At which share of Se replaced by Te does the density of MgSe (rock salt) reach 4.57 g/cm³, within 0.03 g/cm³? I answer this question with calculations using PBEsol in the unnamed code. The available data are limited to the settings 0, 25, 50, 75 and 100 %.

At 75 %, the starting point, the result is 4.74 g/cm³. This is too high. Since one run does not tell me in which direction to move, I made a second run at 25 %, which gives 4.41 g/cm³.

The straight line through the previous two results meets the target near 49 %. I chose 50 % as the closest setting and obtained 4.58 g/cm³. This lies within the tolerance of the target, so I end the search here, after three runs.